The question is at which biaxial strain in the (0001) plane the volume per atom of Ta2Mo4CN5 (P3m1) reaches 10.790 Å³, within 0.030 Å³. Calculations with PBE in VASP answer it. Only the settings -2, -1, 0, +1 and +2 % are available for runs.

A first calculation at -1 % yields 10.305 Å³. The result up to now is too low. The relevant fact is that stretching a crystal usually gives it more volume. This points toward +1 %. At +1 % the value is 10.616 Å³. A straight line through the two latest points reaches the target at roughly +2.1 %. The setting +2 % comes closest. The run there gives 10.775 Å³. This value counts as a match for the target of 10.790 Å³. The search ends here.